Finding the strain along [0001] under uniaxial stress at which Hf3Nb3Al2C4 (P-3m1) reaches the wanted mean nearest-neighbour distance

You want to know what strain along [0001] under uniaxial stress brings the mean nearest-neighbour distance of Hf3Nb3Al2C4 (P-3m1) to 2.332 Å, give or take 0.001 Å. I find out with PET-MAD-S 1.6 in UPET. Keep in mind that the setup allows -1.5, -0.75, 0, +0.75 and +1.5 % and nothing else.

At 0 %, the first run comes out at 2.326 Å. The value so far is too low. Since stretching a crystal usually moves its atoms apart, I move to +1.5 %, which gives 2.332 Å. This lies within the tolerance, so I stop the search.